# Search for a target Young's modulus among crystals that contain silver

The question is which of 11 crystals that contain silver has a Young's modulus of 82.21 GPa, within 4.00 GPa. The Young's modulus is calculated with SevenNet-0 in SevenNet 0.13.0, one candidate at a time.

The candidates and their volume per atom, as known from earlier calculations, are set out below.

```
candidate           volume per atom (Å³)
CaAgAs (P-62m)                    21.950
Co3Ag5Ru2 (P-6m2)                 15.182
Li3AgO3 (P4_2/mnm)                11.090
Sc2TaNbAgAu (Cm)                  19.591
NiAgRu2 (P4mm)                    14.123
Rb3K3Ag2O2 (P-4m2)                33.222
Li4Ag4SO3 (Imm2)                  16.163
NiCu5AgPt (Pmm2)                  12.924
In3Ag5O4 (C2/m)                   19.575
In8Ni3Ag (P422)                   20.239
InAgAu2 (I-4m2)                   19.002
```

Earlier results for crystals that contain silver show that those with a larger volume per atom mostly have a lower Young's modulus, and this trend guided the choice.

The first candidate is In8Ni3Ag, whose Young's modulus comes out as 25.93 GPa. As the value is below the target, Li3AgO3 is chosen next for its smaller volume per atom of 11.090 Å³, and it gives 80.23 GPa. Its result meets the target of 82.21 GPa within the tolerance, which identifies it as the crystal sought.